Selecting crystals that contain chlorine by effective electron mass

Which of 9 crystals that contain chlorine has an effective electron mass of 0.350 mₑ, within 0.020 mₑ? The effective electron mass is calculated with WC in GPAW, one candidate at a time. For each candidate, the band gap is known from earlier calculations:

```
candidate         band gap (eV)
PbCl2 (rutile)              2.9
SrClF (P4/nmm)              5.8
CdCl2 (rutile)              2.5
Mg4PCl5 (P-62m)             2.7
Ca4Cl5F3 (P-43m)            5.2
CaCl2 (rutile)              5.3
MgCl2 (rutile)              4.6
Sc3C2Cl (P-3m1)             0.4
K2SnCl6 (Fm-3m)             2.4
```

Earlier results show a trend for crystals that contain chlorine. Those whose band gap is larger mostly have a larger effective electron mass, and this guides the selection.

1. For SrClF, the first candidate, the effective electron mass comes out at 0.548 mₑ.
2. That is too high, so a crystal with a smaller band gap comes next: MgCl2, with a band gap of 4.6 eV. It gives 0.364 mₑ.

This is the crystal the search was looking for.